We look for the biaxial strain in the (0001) plane that brings the minimum direct gap of Al5GaIn2N8 (P3m1) to 1.063 eV, allowing a deviation of 0.008 eV. The runs are PBE+D3 calculations carried out in SIESTA. The calculations use crystal structures that had already been relaxed with another method, PBE. Calculations are available only at -1.6, -0.8, 0, +0.8 and +1.6 %, so the answer has to be chosen from among these settings.

The first run, at 0 %, gives 1.025 eV. The value is below the target, but one run alone does not show the direction, so we try +1.6 % next and obtain 1.086 eV. Taking the last two runs as points on a straight line puts the target at roughly +1.00 %. Running at +0.8 %, as near to that as the settings allow, gives 1.061 eV. The result agrees with 1.063 eV to within the tolerance, and no further runs are needed.